Calculations with PET-OMAD-S in UPET determine which strain along [001] under uniaxial stress brings the density of BaSrZrTiO6 (F-43m) to 5.667 g/cm³, within 0.010 g/cm³. The available settings are restricted to 0, +1.5, +3 and +4.5 %.

Starting point: +4.5 %, with a result of 5.639 g/cm³. So far the result is too low. It is known that stretching a crystal usually lowers its density. The next setting is therefore +3 %, and it yields 5.688 g/cm³. Neither +3 % nor +4.5 % reaches the tolerance, although the target of 5.667 g/cm³ lies between their results and the two settings are neighbours. The search therefore ends without a match. Closest: +3 %, with 5.688 g/cm³. By linear interpolation, the target would be reached at about +3.6 %.